Tuning the band gap of WMoSe4 (P-6m2) by strain along [0001] under uniaxial stress

For WMoSe4 (P-6m2), the strain along [0001] under uniaxial stress is sought that gives a band gap of 0.97 eV to within 0.01 eV. Each setting is evaluated with GFN1-xTB in tblite. Runs can be carried out at -2.25, -1.5, -0.75 and 0 %, and at no other settings.

The search begins at 0 %, where the result is 1.10 eV. Because the opening run at the extreme end of the range already produced a value above the target, the search could move in one direction only. At -0.75 % the result was 1.06 eV. Drawing a straight line through the two most recent results puts the target near -2.44 %. The closest setting that can be used, -2.25 %, yields 0.97 eV. Since the target of 0.97 eV is met within the tolerance, the search stops here.